## Screening of crystals of three elements for a target band gap

Sought: which of 13 crystals of three elements has a band gap of 4.227 eV, within 0.100 eV. The band gap is calculated with r2SCAN+D3(BJ) in VASP, one candidate at a time. The crystal structures had been relaxed with a different method, PBEsol, before these calculations. Known in advance for all candidates is the mean atomic mass, given in the following table.

<table>
<tr><th>candidate</th><th>structure</th><th>mean atomic mass (u)</th></tr>
<tr><td>LiLa5Si4</td><td>Amm2</td><td>81.38</td></tr>
<tr><td>ZnGeAs2</td><td>I-42d</td><td>71.96</td></tr>
<tr><td>LaCuO2</td><td>R-3m</td><td>58.61</td></tr>
<tr><td>CdSnO3</td><td>Pnma</td><td>55.82</td></tr>
<tr><td>Si2GeN4</td><td>P2_1/m</td><td>26.40</td></tr>
<tr><td>BaAl2In2</td><td>Imm2</td><td>84.19</td></tr>
<tr><td>Cu2AgSn</td><td>R3m</td><td>88.42</td></tr>
<tr><td>Mg3AsP</td><td>Pmm2</td><td>35.76</td></tr>
<tr><td>AlGa4Sb5</td><td>I-4</td><td>91.47</td></tr>
<tr><td>InBN2</td><td>P-4m2</td><td>38.41</td></tr>
<tr><td>Cd5SeS4</td><td>Cm</td><td>76.93</td></tr>
<tr><td>CdSnO3</td><td>R32</td><td>55.82</td></tr>
<tr><td>In3SbP2</td><td>Imm2</td><td>88.03</td></tr>
</table>

Previous results for crystals of three elements indicate that a higher mean atomic mass mostly comes with a smaller band gap. Candidates were chosen with this in mind. The search starts with LiLa5Si4, for which a band gap of 0.000 eV is obtained. To bring the result up, Si2GeN4 is calculated next, with a lower mean atomic mass of 26.40 u. It gives 4.226 eV. With this, a crystal matching the target of 4.227 eV is identified. The search ends here.